We want the biaxial strain in the (0001) plane at which Al2AsP (P3m1) has a volume per atom of 22.5 Å³, give or take 0.1 Å³. The runs below use PBE in VASP. Only the following settings are available for the runs: 0, +1.2, +2.4 and +3.6 %.

A first calculation at 0 % comes out at 22.2 Å³.
At this point the result is too low. The physics helps here: stretching a crystal usually gives it more volume. So +2.4 % is the sensible next step, and it returns 23.0 Å³.
A straight line through the last two runs reaches the target at about +0.9 %. The nearest available setting is +1.2 %, which gives 22.6 Å³.
That meets the target within the tolerance, and the search ends here.